Among 15 crystals of space group Imma, which one has a minimum direct gap of 0.9 eV to within 0.1 eV? I find out by calculating candidates one by one with PBEsol, in GPAW.

The following table collects the mean nearest-neighbour distances of the candidates, taken from earlier calculations.

```
candidate	mean nearest-neighbour distance (Å)
SrTiO3	2.0799
CrCuSnS4	2.3310
SiGe2	2.4121
ZnCdSiO4	1.8917
CdTiO3	2.0022
SiGe4	2.4321
LaVN2F2	1.8794
ZnCdGeO4	1.9663
Sc2AlInN4	2.1673
MgH2	1.8492
Mg2ZrO4	2.0368
TiHgO3	2.0153
Si2GeN4	1.8310
MgTiO3	1.9627
YAlO3	1.9579
```

I choose candidates with the help of earlier results for crystals of space group Imma: in these, the mean nearest-neighbour distance and the minimum direct gap mostly move in opposite directions, so a larger mean nearest-neighbour distance points to a smaller minimum direct gap. CrCuSnS4 comes first and gives 0.4 eV. The value falls short of the target. Next comes Sc2AlInN4, with a smaller mean nearest-neighbour distance of 2.1673 Å, and it gives 0.9 eV. This is the crystal I was looking for.